The task was to find the biaxial strain in the (001) plane at which the maximum zone-centre phonon frequency without LO shift of SnSiO4 (Cmmm) reached 920.6 cm⁻¹, within 2.0 cm⁻¹. This was answered with calculations using rigid-ion Morse in LAMMPS 22 Jul 2025. Calculations were possible only at 0, +0.8, +1.6 and +2.4 %, so the search was restricted to these settings.

A first run was made at 0 %. It gave 938.8 cm⁻¹.

The first result, obtained at the end of the available range, was too high. Only one direction was left to search, and +0.8 % was tried next. It gave 921.5 cm⁻¹. With this result inside the tolerance, the search was complete after two runs.